The task is to find a biaxial strain in the (0001) plane for Al2GaAsP2 (P3m1). At that biaxial strain in the (0001) plane, the volume per atom should be 21.8 Å³, within 0.1 Å³. Calculations with PBEsol in VASP answer this. The settings at which a calculation may be performed are restricted to 0, +1, +2 and +3 %.

The first run is at 0 %. It gives 21.1 Å³. So far the result was too low. It is known that stretching a crystal usually gives it more volume. That pointed to +1 % as the next setting. The run gave 21.5 Å³. A straight line through the last two runs reaches the target at about +1.8 %. The nearest available setting is +2 %. It gives 21.8 Å³. This is within the tolerance. The search ends here.